This search covers 11 crystals that contain beryllium and looks for a longitudinal speed of sound of 5.495 km/s within 0.100 km/s, using MACE-MPA-0 as implemented in MACE for one candidate after another. The candidates and their known mean atomic mass are listed in the table below.

| candidate | mean atomic mass (u) |
|---|---|
| BeAg2SiO4 (Pc) | 39.6 |
| MgBeO2 (Cm) | 16.3 |
| CrBe2Co (Heusler) | 32.2 |
| Zn3Be2Se4S (R3m) | 56.2 |
| Be3HgO4 (I-42m) | 36.5 |
| BeNi (CsCl type) | 33.9 |
| Be3CdTe3Se (Pmm2) | 75.2 |
| Mg2ZnBeTe4 (R3m) | 79.2 |
| Zn5BeO6 (P31m) | 36.0 |
| Be3CuS4 (P-43m) | 27.4 |
| Zn3Be3Te4Se2 (P1) | 74.3 |

Earlier results tell us that for crystals that contain beryllium, the longitudinal speed of sound is mostly lower when the mean atomic mass is higher. That guides the choice here.

First up is Be3HgO4, with a result of 6.100 km/s.

To bring the value down we choose a higher mean atomic mass: BeAg2SiO4 has 39.6 u and gives 5.434 km/s.

This is close enough to the target of 5.495 km/s, and the search ends with this crystal after two runs.